PBE calculations in VASP are used to find the pressure that gives ZrTiO4 (P-4m2) a lattice parameter c of 5.19 Å. A result within 0.01 Å counts as a match. No setting other than 0, 2, 4 and 6 GPa is open for a run.

The first run, at 0 GPa, gives 5.27 Å.

A value that is too high calls for a change of setting. It is known that pressure usually shortens the lattice parameters. This points to 4 GPa. With 4 GPa, the value is 5.19 Å. The search ends here, after two runs. The result is within the tolerance.